**Pressure as a control of the density in HfV2SiC4 (P3m1)**

We determine the pressure at which the density of HfV2SiC4 (P3m1) reaches 6.50 g/cm³, within 0.02 g/cm³, using PBEsol calculations in GPAW. Calculations are available only at 0, 4, 8 and 16 GPa.

The calculation at 0 GPa, the starting point, gives 6.25 g/cm³. The value so far is too low. Since pressure raises the density, the next run used 4 GPa, which gave 6.38 g/cm³. A straight line through the last two runs reaches the target at about 7.7 GPa. The nearest available setting, 8 GPa, gives 6.51 g/cm³. This result lies within the tolerance, which ends the search after three runs.

The table below lists every run described above, in chronological order.

| pressure (GPa) | density (g/cm³) |
|---|---|
| 0 | 6.25 |
| 4 | 6.38 |
| 8 | 6.51 |